Among 11 crystals of space group P3m1 that contain phosphorus, I looked for one with a minimum direct gap of 0.781 eV, give or take 0.060 eV. Each candidate was calculated separately with HSE06@PBE in GPAW. For the geometries, I used structures that had already been relaxed with PBE, a different method. The table lists the mean atomic mass of each candidate, which was known beforehand:

| candidate | mean atomic mass (u) |
|---|---|
| B3SbP2 | 36.02 |
| Ga4As3P | 66.83 |
| Al3In3As5P | 69.25 |
| Al6Sb2As3P | 55.10 |
| InAgPCl | 72.28 |
| Ga5InAs3P3 | 65.09 |
| GaInAsP | 72.61 |
| AlIn2P3 | 58.26 |
| Ga5InAsP5 | 57.77 |
| AlGaSbP | 62.36 |
| Al5GaP6 | 32.54 |

Among crystals of space group P3m1 that contain phosphorus, the earlier data show mean atomic mass and minimum direct gap mostly moving in opposite directions: a higher mean atomic mass usually means a smaller minimum direct gap. The choice of candidates follows that.

I started with Ga4As3P, which gives 1.176 eV. That's too high, so next is a crystal with a higher mean atomic mass: GaInAsP, at 72.61 u. It gives 0.741 eV. It's within the tolerance, so this is the one. Total: two runs.